At what biaxial strain in the (0001) plane does SiC (P3m1) reach a mean nearest-neighbour distance of 1.889 Å, within 0.001 Å? I worked it out with HSE06 calculations in the unnamed code. Keep in mind that I can only compute at -0.5, 0, +0.5 and +1 %.

My first run was at 0 %, which gives 1.882 Å. The current value is too low. I went to +1 % because stretching a crystal usually moves its atoms apart, and that run returned 1.889 Å. That meets the target: at +1 % I get 1.889 Å, after two runs in total.